The aim of this search is to find which of 11 crystals with the zinc-blende structure has a maximum zone-centre phonon frequency without LO shift of 163 cm⁻¹, within 10 cm⁻¹. The maximum zone-centre phonon frequency without LO shift is calculated for one candidate at a time with RPBE in VASP 6.6.1.

For each candidate, the mean nearest-neighbour distance has been determined in earlier calculations. These values are as follows.

| candidate | mean nearest-neighbour distance (Å) |
|---|---|
| AlP | 2.3981 |
| SnC | 2.2184 |
| InP | 2.6051 |
| InSb | 2.9084 |
| PtGe | 2.4571 |
| HfGe | 2.6641 |
| SiC | 1.9044 |
| GaAs | 2.5149 |
| ZnO | 2.0280 |
| GaSb | 2.7222 |
| GePb | 2.8264 |

The choice among the candidates draws on earlier results for crystals with the zinc-blende structure, in which those with a larger mean nearest-neighbour distance mostly have a lower maximum zone-centre phonon frequency without LO shift.

The first candidate is SnC, whose maximum zone-centre phonon frequency without LO shift comes out as 526 cm⁻¹. Since the value exceeds the target, the next candidate was chosen with a larger mean nearest-neighbour distance. This is GePb, at 2.8264 Å, and the result was 160 cm⁻¹. This crystal is therefore the one sought, and the search is concluded after two runs.